The task is to find, among 14 crystals that contain rubidium, one whose band gap is 9.5 eV, within 0.3 eV. Candidates are calculated one after another with HSE06 in Quantum ESPRESSO. The crystal structures had been relaxed with r2SCAN before these calculations. Here are the candidates with their known mean atomic masses:

\begin{tabular}{lrr}
\hline
candidate & structure & mean atomic mass (u) \\
\hline
CsRbPtI6 & F-43m & 130.5 \\
RbNbO3 & Amm2 & 45.3 \\
Rb2NaScF6 & Fm-3m & 35.3 \\
CsRb2ScF6 & I4/m & 46.3 \\
CsRbPdBr6 & F-43m & 89.4 \\
CsRbCu2S4 & Amm2 & 59.2 \\
CsRbPdCl6 & F-43m & 59.7 \\
RbCdP & P4/nmm & 76.3 \\
RbMgF3 & cubic perovskite & 33.4 \\
CsRbNaYCl6 & F-43m & 54.3 \\
RbAu & CsCl type & 141.2 \\
CsRbPdBrCl5 & Imm2 & 64.7 \\
RbS3Br & R3m & 52.3 \\
Rb2KScF6 & I4/m & 36.9 \\
\hline
\end{tabular}

For crystals that contain rubidium, earlier results show that the band gap is mostly smaller where the mean atomic mass is higher. We let this guide the search.

For RbS3Br, the first crystal calculated, the band gap is 2.8 eV.

Because the result is too low, RbMgF3 is calculated next. Its mean atomic mass of 33.4 u is lower, and it yields 9.5 eV.

After two runs, RbMgF3 turns out to meet the target, with a value of 9.5 eV.